# The pressure at which InCuO2 (P4mm) has the wanted Fermi velocity

Which pressure puts the Fermi velocity of InCuO2 (P4mm) at 5.9 ×10⁵ m/s, within 0.1 ×10⁵ m/s? Calculations with PBEsol in GPAW settle it. Runs are only available at 0, 3, 6, 9 and 12 GPa.

I started at 6 GPa and got 6.4 ×10⁵ m/s. Too high. With one point the direction is unclear, so a second run at 3 GPa gives 6.0 ×10⁵ m/s. That meets the target of 5.9 ×10⁵ m/s within the tolerance, so no further runs are needed.